Selecting among films with (11-20) faces by surface energy

Among 13 films with (11-20) faces, we searched for one with a surface energy of 0.98 J/m², within 0.05 J/m², calculating the surface energy with PBEsol in VASP 6.6.1 for one candidate at a time. For each candidate, the mean nearest-neighbour distance had been obtained in earlier calculations. These values are shown below.

| candidate | crystal structure | film | mean nearest-neighbour distance (Å) |
|---|---|---|---|
| SnPb4Se3S2(11-20) | R-3m | 6.4 Å | 2.748 |
| ZrZnO3(11-20) | R3c | 7.9 Å | 1.970 |
| AuSn(11-20) | NiAs type | 4.3 Å | 2.732 |
| AgPd2Sn2(11-20) | P3m1 | 8.9 Å | 2.679 |
| GaAlSb2(11-20) | P3m1 | 8.7 Å | 2.635 |
| RbGdS2(11-20) | R-3m | 8.1 Å | 2.794 |
| Ga2CuSiN4(11-20) | P-6m2 | 8.0 Å | 1.830 |
| Ni2MoSi3(11-20) | R3m | 5.6 Å | 2.296 |
| AlGa2P2N(11-20) | P3m1 | 3.6 Å | 2.069 |
| MgO2(11-20) | R-3m | 6.3 Å | 1.651 |
| CaSi2(11-20) | R-3m | 3.9 Å | 2.502 |
| Na4HgP2(11-20) | R-3m | 12.4 Å | 2.641 |
| Ni2Pt2SiGe(11-20) | P3m1 | 7.8 Å | 2.338 |

For films with (11-20) faces, earlier results indicated that the surface energy was mostly lower when the mean nearest-neighbour distance was larger. The choice of candidates followed this trend.

For Ga2CuSiN4(11-20), calculated first, the surface energy came out as 1.72 J/m². The result exceeded the target, so a candidate with a larger mean nearest-neighbour distance was calculated next. For Ni2Pt2SiGe(11-20), with 2.338 Å, the result was 1.80 J/m². Against the expected tendency, Ni2Pt2SiGe(11-20) gave a value further from the target. The mean nearest-neighbour distance was therefore not the only factor, and the search went on. To lower the result, we selected RbGdS2(11-20), whose mean nearest-neighbour distance of 2.794 Å was larger, and obtained 0.63 J/m². A linear estimate from the last two results indicated a mean nearest-neighbour distance of about 2.658 Å. The nearest remaining candidate, Na4HgP2(11-20) (2.641 Å), yielded 0.41 J/m². With Na4HgP2(11-20), the result moved in the wrong direction, which indicated that the mean nearest-neighbour distance was not all that counted. Further candidates were calculated. As the result was too low, CaSi2(11-20) followed, with a smaller mean nearest-neighbour distance of 2.502 Å. It gave 0.95 J/m². This crystal was accordingly the one sought, and no further candidates were examined after five runs.